Searching among crystals that contain lutetium for a target band gap

The task is to find, among 9 crystals that contain lutetium, a crystal whose band gap is 3.733 eV to within 0.100 eV. Candidates are computed one by one with PBE in VASP. Earlier calculations give the following values of volume per atom for the candidates.

<table>
<tr><th>candidate</th><th>volume per atom (Å³)</th></tr>
<tr><td>LuRuS2 (R-3m)</td><td>16.75</td></tr>
<tr><td>LuInO3 (C2/m)</td><td>13.90</td></tr>
<tr><td>LuInAg2 (Heusler)</td><td>20.86</td></tr>
<tr><td>LuAl3O6 (R-3)</td><td>9.90</td></tr>
<tr><td>Lu2Y2SO5 (C2)</td><td>16.15</td></tr>
<tr><td>LuScO3 (P2/m)</td><td>12.03</td></tr>
<tr><td>CsLuMn2O6 (P-6m2)</td><td>13.12</td></tr>
<tr><td>LuYSc2O6 (R32)</td><td>12.67</td></tr>
<tr><td>LuYCo4 (F-43m)</td><td>15.00</td></tr>
</table>

For crystals that contain lutetium, previous results suggest that the band gap is mostly smaller where the volume per atom is larger. The choice is guided by this.

We start with LuInAg2, whose band gap comes out as 0.000 eV.

To bring the value up, we pick LuYCo4, whose volume per atom of 15.00 Å³ is smaller. This yields 0.000 eV.

The value is below the target, so we turn to a crystal with a smaller volume per atom. For LuAl3O6, at 9.90 Å³, the result is 4.688 eV.

From a straight line through the last two results, the target should lie at a volume per atom of about 10.94 Å³. Among the remaining crystals, LuScO3 is closest with 12.03 Å³. Its result is 3.688 eV.

This is the crystal we were looking for, and the search ends here.